Which pressure gives Mg2Zn5O7 (R3m) a band gap of 1.067 eV? The tolerance is 0.007 eV. Runs with PBEsol in VASP settle this. The permitted settings are 0, 4, 8, 12 and 16 GPa. Runs at other settings are not possible.

A first calculation at 12 GPa yields 1.038 eV. The result is too low. A second point is needed to find the direction. At 16 GPa the value is 1.068 eV. This lies within the tolerance, and the search ends.